Among 9 crystals that contain indium, I wanted to find one with a volume per atom of 11.812 Å³, allowing 0.500 Å³. Rather than calculating all of them, I computed the volume per atom with LDA in VASP for one candidate after another.

For each candidate the mean atomic mass is already known. It is listed in the following table.

\begin{tabular}{lrr}
\hline
candidate & structure & mean atomic mass (u) \\
\hline
AlGa6InAs8 & I-42m & 72.47 \\
TiCrIn2O6 & P-6m2 & 42.55 \\
AlIn6As7 & I-4m2 & 88.60 \\
InHO2 & Pnnm & 36.96 \\
ScInN2 & C2/m & 46.95 \\
ScIn3C3 & P-6m2 & 60.78 \\
Ga5InN6 & P-3m1 & 45.62 \\
InCu4Pd & F-43m & 79.24 \\
In2S3 & R-3c & 65.16 \\
\hline
\end{tabular}

For crystals that contain indium, previous results indicate that the volume per atom is mostly larger when the mean atomic mass is higher. This tells me which candidate to take next.

The first candidate is Ga5InN6, with a volume per atom of 9.684 Å³. Since the value falls short of the target, the next candidate should have a higher mean atomic mass. I chose ScIn3C3 (60.78 u) and obtained 17.019 Å³. The straight line through the previous two points meets the target at a mean atomic mass near 50.02 u. I chose ScInN2, at 46.95 u, as the nearest remaining candidate and found 11.599 Å³. This crystal is the one sought, and three runs were enough to find it.